To find the pressure at which C5F4 (P2_1/c) has a volume per atom of 12.009 Å³ (within 0.050 Å³), calculations were run with rVV10 using the unnamed code. Within this data set, results can only be looked up at 0, 0.5, 1 and 1.5 GPa.

The first setting tried is 1.5 GPa, and the result is 11.047 Å³. The current value is too low, and pressure lowers the volume per atom. The search therefore moves to 0.5 GPa, which gives 11.594 Å³. A straight line through the last two runs reaches the target at about -0.26 GPa. The nearest available setting is 0 GPa, which gives 11.988 Å³. The result is within the tolerance, so the search stops here.